# Screening of crystals of space group Immm by density of states near the Fermi level

Which of 12 crystals of space group Immm has a density of states near the Fermi level of 0.148 states/eV per atom, within 0.030 states/eV per atom? The density of states near the Fermi level is calculated with optB86b-vdW in VASP for one candidate at a time. The structures were taken from an earlier relaxation with PBEsol. The table below lists each candidate together with its mean atomic mass, which is known beforehand.

| candidate | mean atomic mass (u) |
|---|---|
| Sc3FeC4 | 29.84 |
| Sc3RuC4 | 35.50 |
| Sc3NiC4 | 30.20 |
| Ni2Pt | 104.16 |
| CoNi2Si6 | 38.31 |
| Sc3CoC4 | 30.23 |
| Zr2HfN3 | 67.16 |
| VNi2 | 56.11 |
| Sr3Fe2O5 | 45.45 |
| TiNbSi2 | 49.24 |
| TiGe2 | 64.38 |
| CrB4 | 19.05 |

Within crystals of space group Immm, earlier results link a higher mean atomic mass to a higher density of states near the Fermi level in most cases. The candidates are chosen accordingly.

For TiGe2, the first candidate, the calculation gives 0.560 states/eV per atom.

Because the result is too high, CoNi2Si6 is calculated next. Its mean atomic mass of 38.31 u is lower, and it yields 0.151 states/eV per atom.

This crystal fulfils the condition, which concludes the search.